To determine the strain along [111] under uniaxial stress that gives ZnSe (zinc blende) a mean nearest-neighbour distance of 2.4777 Å (within 0.0010 Å), I performed calculations with MACE-MPA-0 in MACE. The available data are limited to the settings -2, -1, 0, +1 and +2 %.

The first run, at 0 %, gives 2.4891 Å. It is known that stretching a crystal usually moves its atoms apart. With the current value too high, this points me towards -2 %, where the result is 2.4678 Å. From the last two runs, a linear estimate puts the target at roughly -1.1 %. At -1 %, the nearest available setting, the result is 2.4781 Å. That is close enough to 2.4777 Å, and the search is complete.